## Target basal-plane Drude plasma energy in crystals of space group P-3m1

Goal: find one of 14 crystals of space group P-3m1 with a basal-plane Drude plasma energy of 3.5 eV, within 0.2 eV. Candidates are calculated one by one with r2SCAN in the unnamed plane-wave code.

Earlier calculations give the Fermi velocity of every candidate. The values are listed below.

| candidate | mean Fermi velocity (×10⁵ m/s) |
|---|---|
| NiCuSn2 | 9.0 |
| Nb2Mo | 5.6 |
| RhRu | 4.7 |
| Zr2BC | 5.3 |
| In2CuAu | 10.3 |
| LiTiS2 | 3.6 |
| AuPdSn2 | 10.2 |
| TiAl | 4.0 |
| KTiS2 | 2.6 |
| TaMo2 | 7.4 |
| CuPdSn2 | 10.7 |
| TiTaN2 | 3.5 |
| CuAgSn2 | 10.7 |
| PtRh | 3.3 |

For crystals of space group P-3m1, earlier results link the two properties. Those with a higher Fermi velocity mostly have a higher basal-plane Drude plasma energy. The next candidate is chosen on this basis.

We start with RhRu. It gives 8.1 eV.

This is too high. So a crystal with a lower Fermi velocity is next: KTiS2, with 2.6 ×10⁵ m/s. It gives 3.6 eV.

This crystal is the match. The search took two runs.